### Search over pressure for a chosen lattice parameter c of ZnHgS2 (P3m1)

Runs with PBEsol in Quantum ESPRESSO 7.5 are used to find the pressure at which ZnHgS2 (P3m1) reaches a lattice parameter c of 6.543 Å. A deviation of up to 0.004 Å is accepted. Calculations are available only at 0, 1, 2 and 3 GPa.

The starting point is 0 GPa. There the value is 6.574 Å.

A result that is too high calls for a change of setting. The change is chosen because pressure usually shortens the lattice parameters. 2 GPa is taken next. It yields 6.536 Å.

The target lies between the results at 0 GPa and 2 GPa. The next run is at 1 GPa, between the two. It gives 6.554 Å.

Settings 1 GPa and 2 GPa are neighbours. One result lies above 6.543 Å, the other below it. Both are outside the tolerance. The closer result belongs to 2 GPa and is 6.536 Å. A linear estimate places the target at about 1.6 GPa.